Among 10 crystals with the spinel structure, we look for an elastic constant C12 of 68.56 GPa within 3.00 GPa, running PBE calculations in the unnamed code for one candidate at a time.

Earlier calculations provide the formation energy of each candidate, listed below.

| candidate | formation energy (eV/atom) |
|---|---|
| Ga2CdO4 | -1.620 |
| Sc2ZnO4 | -2.902 |
| Al2CdS4 | -0.973 |
| AlNi2O4 | -1.469 |
| Mg2SnO4 | -2.224 |
| AlCo2O4 | -1.515 |
| In2CdO4 | -1.433 |
| Zn2SnO4 | -1.387 |
| Cr2CdS4 | -0.721 |
| Cd2SnO4 | -1.209 |

Earlier results for crystals with the spinel structure show that those with a higher formation energy mostly have a lower elastic constant C12, and this guides the choice. For Zn2SnO4, the first candidate, we get 133.60 GPa. The result is too high, so we move to a crystal with a higher formation energy: Cr2CdS4, with -0.721 eV/atom. It gives 67.58 GPa. The result identifies this crystal as the one sought, which completes the search.